The task is set for In5Sb2P3 (Cm). At which share of In replaced by Al does its Young's modulus come to 86.99 GPa, within 0.90 GPa? Calculations with PET-MAD-S 1.6 in UPET are used to answer this. Only the settings 40, 60, 80 and 100 % are available for runs.

A first run at 60 % gives 80.09 GPa.

The value is too low. Which way to go cannot be told from one run. A second run at 80 % gives 87.30 GPa.

This lies within the tolerance of the target. The search is finished after two runs.

The exact target, 86.99 GPa, is expected at about 79.1 % by interpolation between the runs.